# Selecting among crystals that contain germanium by minimum direct gap

This section records a search among 11 crystals that contain germanium for one with a minimum direct gap of 3.283 eV, with a tolerance of 0.100 eV. Candidates are calculated one after another with revTPSS using VASP 6.6.1. Before these calculations, the crystal structures were relaxed with r2SCAN. For every candidate, the mean atomic mass is known in advance:

```
candidate          mean atomic mass (u)
Ge2Sb2Te5 (Cm)                    114.1
SiGeO4 (I4_1md)                    27.5
ZrGeO4 (Pmmn)                      38.0
Si15Ge (Amm2)                      30.9
ZrHf2GeO8 (P2)                     54.1
SiGe11 (Cm)                        68.9
Ga2In2GeO8 (C2/m)                  43.8
Si3GeSeN4O (P1)                    30.8
GeSnO4 (Pmmm)                      42.6
Ru4Si3Ge (R3)                      70.1
GeC (zinc blende)                  42.3
```

In earlier results for crystals that contain germanium, a smaller minimum direct gap was mostly found where the mean atomic mass was higher. This relation, limited to crystals that contain germanium, is used to select candidates.

The first candidate is Ga2In2GeO8, with a minimum direct gap of 1.702 eV. This is too low, so the next candidate has a lower mean atomic mass: SiGeO4, with 27.5 u. It gives 3.371 eV. The search therefore ends here, after two runs, with this crystal as the answer.